### Finding a crystal with a set density among crystals of space group Imm2 that contain phosphorus

In this section I try to find which of 16 crystals of space group Imm2 that contain phosphorus has a density of 4.5 g/cm³ to within 0.2 g/cm³, calculating the density of one candidate after another with PET-MAD-S 1.6+D3(BJ) in UPET. The mean atomic mass of every candidate is already known and is listed in the table below.

| candidate | mean atomic mass (u) |
|---|---|
| Al5As3P2 | 42.2 |
| TaNbP2 | 84.0 |
| Al5SbAs3P | 51.2 |
| In3AsPN | 77.4 |
| Al3AsP2 | 36.3 |
| Ga3AsP2 | 57.7 |
| In3AsP2 | 80.2 |
| In7P6N | 71.7 |
| Al3As2P | 43.6 |
| In3SbP2 | 88.0 |
| Ga3SbAsP | 72.8 |
| Al3SbAsP | 51.4 |
| Ta2Nb4AsP5 | 80.3 |
| Al3SbP2 | 44.1 |
| In5As3P2 | 86.1 |
| In3SbAsP | 95.4 |

Since earlier results for crystals of space group Imm2 that contain phosphorus show that a higher mean atomic mass generally comes with a higher density, this was used as a guide in the search.

The first calculation was done for Al3SbP2, and the result is 3.2 g/cm³.

The value is below the target, so the search moves to a candidate with a higher mean atomic mass. This is Ga3AsP2, whose mean atomic mass is 57.7 u, and it gives 4.6 g/cm³.

Ga3AsP2 meets the target with 4.6 g/cm³, so the search ends after two runs.